The task was to find a crystal with a mean nearest-neighbour distance of 1.7505 Å, within 0.0300 Å, among 14 crystals that contain germanium. Calculations used PBEsol in the unnamed plane-wave code, one crystal after another. The table below lists the known mean atomic mass of each candidate.

| candidate | structure | mean atomic mass (u) |
|---|---|---|
| Ni3PtSi2Ge2 | Pm | 71.6 |
| Si7GeSn2 | Cm | 50.7 |
| TiNb2GeC4 | P3m1 | 44.3 |
| Ta2Si3Ge | Amm2 | 86.5 |
| Cd2SiGeO6 | R3 | 42.2 |
| Au6GeSn | Pmm2 | 171.6 |
| LaGaGe | I4_1md | 93.8 |
| WMoSi2Ge2 | P4mm | 80.2 |
| HfTiGe2O6 | I4mm | 46.8 |
| Ge2BiSbTe2Se3 | Cm | 107.6 |
| SrCaGe2O6 | Pmma | 36.9 |
| Si4GePbN8 | Pm | 36.0 |
| Ge7C | P3m1 | 65.1 |
| Cu2GeS3 | Cm | 49.3 |

The choice followed earlier results for crystals that contain germanium. In these, the mean nearest-neighbour distance was mostly larger where the mean atomic mass was higher.

We started with Ge2BiSbTe2Se3. It gave 2.6980 Å.

Too high. The next candidate needed a lower mean atomic mass. Si4GePbN8 had 36.0 u and gave 1.7711 Å.

The crystal matched the target. We stopped here.